Which of 12 films that contain antimony has an ionisation energy of 9.91 eV, within 0.04 eV? Candidates are calculated one at a time with PBE0@PBE in GPAW. All crystal structures had previously been relaxed using r2SCAN.

Previous calculations give the band gap of all candidates. They are shown in the following table.

```
candidate,crystal structure,film,band gap (eV)
B3Sb2As(100),Imm2,7.2 Å,1.74
Al2SbP(11-20),R3m,12.4 Å,1.86
InAlSb2(11-20),P3m1,6.7 Å,1.71
Al2GaInSbAs3(010),Cm,10.4 Å,2.04
Al3SbAs2(110),–,"12 Å, Sb at the surface",1.71
Al2GaSb2As(010),Imm2,19.1 Å,1.77
MgSb2O6(100),P4_2/mnm,7.1 Å,4.26
Al2SbAs(11-20),R3m,10.5 Å,1.77
KSbS2(001),C2/c,11.7 Å,2.83
Al4GaSb5(010),Imm2,10.9 Å,1.82
PbSbS2Br(100),C2/m,20.5 Å,2.11
Al4SbAs2P(11-20),P3m1,4.1 Å,3.22
```

We rely on a trend found in earlier results for films that contain antimony. A larger band gap there mostly comes with a higher ionisation energy. This trend informs which candidate to try.

The first calculation, for Al2SbAs(11-20), gives 5.67 eV. Since the value is too low, MgSb2O6(100) is taken next for its larger band gap of 4.26 eV. The result is 9.89 eV. The crystal therefore meets the target. No further candidates were examined.